For FeCoNi2 (R3m), the aim is a mean nearest-neighbour distance of 2.426 Å, within 0.002 Å. The pressure is varied, and each setting is calculated with EAM in LAMMPS. Runs can be carried out at 0, 1.5, 3 and 6 GPa, and at no other setting.

A first run at 1.5 GPa gives 2.435 Å. So far the value is too high. The relevant fact is that pressure usually brings the atoms closer together. Accordingly, 6 GPa is tried next. Its result is 2.411 Å. Fitting a straight line through the last two runs suggests about 3.2 GPa. At 3 GPa, the nearest available setting, the value is 2.427 Å. The target of 2.426 Å is thus met within the tolerance. The search ends after three runs.